We now ask which of 14 crystals that contain vanadium has a shear modulus of 132.13 GPa, within 7.00 GPa, calculating the shear modulus for one candidate at a time with PET-MAD-S 1.6 in UPET 0.3.1. From earlier calculations we already know the formation energy of each candidate, as listed in the following table.

| candidate | formation energy (eV/atom) |
|---|---|
| TiVGe2 (R-3m) | −0.24 |
| V4N (Pm-3m) | −0.50 |
| VMo3N4 (P2/m) | −0.69 |
| VAlGe2 (R3m) | 0.45 |
| NbVN2 (P-6) | −1.21 |
| VWCN (R3m) | −0.43 |
| Zr3V2Ru3Si (P-6) | −0.43 |
| TiVC2 (P4/mmm) | −0.80 |
| Ti3VSi8 (Amm2) | −0.49 |
| TaVCN (P4/mmm) | −0.89 |
| NbV2CN2 (Immm) | −0.98 |
| VWSi2C4 (P3m1) | 0.09 |
| Ti4VC2N3 (R3m) | −1.50 |
| Ta3V2C5 (C2/m) | −0.67 |

Among crystals that contain vanadium, a higher formation energy has mostly gone together with a lower shear modulus in earlier results. We use this trend to decide which candidate to try next.

1. The search opens with Ti4VC2N3, whose calculated shear modulus is 159.16 GPa.
2. Since the result is too high, NbV2CN2 comes next. Its formation energy of −0.98 eV/atom is higher. The calculation gives 133.58 GPa.

That falls within the tolerance, so the search ends here with this crystal after two runs.